This search seeks the biaxial strain in the (001) plane for which MnAlRu2 (Heusler) has a mean nearest-neighbour distance of 2.531 Å, with a tolerance of 0.001 Å. Each run is a PBEsol calculation performed in VASP 6.6.1. Calculations are available only at the following settings: -3, -2, -1 and 0 %.

The search begins at -2 %, where the result is 2.538 Å. So far the value is too high. It is known that stretching a crystal usually moves its atoms apart. The search therefore moves to -3 %, and the result is 2.531 Å. This value satisfies the tolerance, and the search therefore ends.